We determine the biaxial strain in the (110) plane at which SiO2 (Fd-3m) attains a density of 1.986 g/cm³ to within 0.004 g/cm³, using BKS in LAMMPS. Calculations are available only at -2, -1, 0, +1 and +2 %.

The first run, at +1 %, gives 1.944 g/cm³. The value obtained so far is too low. It is known that stretching a crystal usually lowers its density, so the search moves to -1 % and obtains 1.986 g/cm³. This value falls inside the tolerance, which concludes the search.